The aim was to find the share of Cd replaced by Zn at which the lattice parameter a of Cd4TeSeS2 (Pm) reached 6.8406 Å, within 0.0100 Å. Calculations with PET-MAD-S 1.6 in UPET were used to answer this. The workflow allowed runs at 0, 37.5, 50, 75 and 100 % and at no other settings.

The first run, at 0 %, gave 7.0629 Å. A value that was too high came from the first run, which had used the setting at the end of the range. The search therefore continued with 37.5 % on the only side left, and this run gave 6.8666 Å. The last step had gone the right way but not far enough, so the next run was made at 75 %, further on. It gave 6.7011 Å.

Since the target fell between the values at 37.5 % and 75 %, 50 % was chosen next. It gave 6.8386 Å. This met the tolerance, and no further runs were needed. In total, four runs were made. An interpolation between the runs placed the exact value of 6.8406 Å at about 49.1 %.

The runs are tabulated below in the order in which they were performed.

| share replaced (%) | a (Å) |
|---|---|
| 0 | 7.0629 |
| 37.5 | 6.8666 |
| 75 | 6.7011 |
| 50 | 6.8386 |